To see where the density of TaW (Cmmm) comes to 19.00 g/cm³ within 0.03 g/cm³, I varied the biaxial strain in the (100) plane and calculated each case with PBEsol in VASP 6.6.1. Runs are possible only at -3.6, -2.4, -1.2 and 0 %.

I started at 0 % and got 18.33 g/cm³. The last result was too low, and since stretching a crystal usually lowers its density, -1.2 % was the sensible next setting. That run gave 18.54 g/cm³.

A straight line through the last two runs reaches the target at about -3.8 %. The nearest setting I could use was -3.6 %, and it gave 19.00 g/cm³. This meets the target of 19.00 g/cm³ within the tolerance, and I ended the search after three runs.